## Search over biaxial strain in the (001) plane for a target volume per atom in AlInSbAs (Pmm2)

This section follows a search for the biaxial strain in the (001) plane that brings the volume per atom of AlInSbAs (Pmm2) to 29.81 Å³, with a tolerance of 0.05 Å³, based on PBE runs in GPAW 26.7.0. Runs are available at -1.2, 0, +1.2 and +2.4 % and at no other settings, which means the setting in question can only be one of these.

A first calculation at 0 % yields 29.47 Å³.

It is known that stretching a crystal usually gives it more volume. With the current value too low, this pointed the search toward +1.2 %, and the run there gave 29.81 Å³.

This lies within the tolerance, so the search ends here after two runs.